## Setting the band gap of SnS (Cmcm) by biaxial strain in the (010) plane

At what biaxial strain in the (010) plane does the band gap of SnS (Cmcm) come to 1.02 eV, to within 0.05 eV? I looked for it with r2SCAN0, run in VASP 6.6.1. I took structures that had already been relaxed with r2SCAN. Any run would have to use one of -2, -1, 0, +1 and +2 %.

I started at 0 %. That gives 1.46 eV. This is too high. I needed a second point to see the direction. At −1 % I get 1.22 eV.

Drawing a straight line through the last two points puts the target near −1.8 %. The nearest setting I can use is −2 %. It gives 1.03 eV. This one is within the tolerance. The search is finished.

Here are all the runs, in the order I made them.

| strain (%) | band gap (eV) |
|---|---|
| 0 | 1.46 |
| −1 | 1.22 |
| −2 | 1.03 |